The task is to find, among 11 crystals that contain lanthanum, a crystal with a formation energy of −0.8006 eV/atom. The tolerance is 0.0900 eV/atom. The calculations use r2SCAN in the unnamed plane-wave code, one candidate at a time.

The table below lists the mean atomic mass of each candidate. These values are already known.

| candidate | structure | mean atomic mass (u) |
|---|---|---|
| LiLa2NiSb4 | P-4m2 | 103.81 |
| LaMgBN | P4/nmm | 47.01 |
| LaInPb | I4_1md | 153.64 |
| LaAl2BiO6 | I-42m | 49.78 |
| LaAlGe | P-6m2 | 79.51 |
| Ca2LaRuO6 | R-3 | 41.61 |
| BaLaNi2O6 | P4/mmm | 48.96 |
| Ba2LaTaO6 | P4/mmm | 69.05 |
| LaAl2FeO6 | I-42m | 34.47 |
| La2NiSe4 | I4/mmm | 93.20 |
| LaScO3 | R-3c | 46.37 |

For crystals that contain lanthanum, earlier results link mean atomic mass and formation energy. When the mean atomic mass is higher, the formation energy is mostly higher as well. This guides the search. The search begins with BaLaNi2O6, which gives −2.1043 eV/atom. Since the result is too low, the next candidate has a higher mean atomic mass. It is LaAlGe, whose mean atomic mass is 79.51 u. The calculation gives −0.7913 eV/atom. The result lies within the tolerance. So this is the crystal sought.